For ZnIn2Se4 (I-4), the biaxial strain in the (001) plane is sought at which the volume per atom equals 27.014 Å³, with a tolerance of 0.030 Å³. The values are obtained from calculations with PBEsol in the unnamed code. For this purpose, computations are limited to the values 0, +0.75, +1.5 and +2.25 %.

The first run, at +0.75 %, gives 26.648 Å³.
The result so far is too low. The relation that stretching a crystal usually gives it more volume determines the side on which the search continues, and the calculation at +1.5 % yields 26.832 Å³.
The last two runs, joined by a straight line, indicate the target at roughly +2.24 %. The closest setting that can be used is +2.25 %, where the result is 27.009 Å³.
The result is therefore close enough to the target of 27.014 Å³, and the search ends after three runs.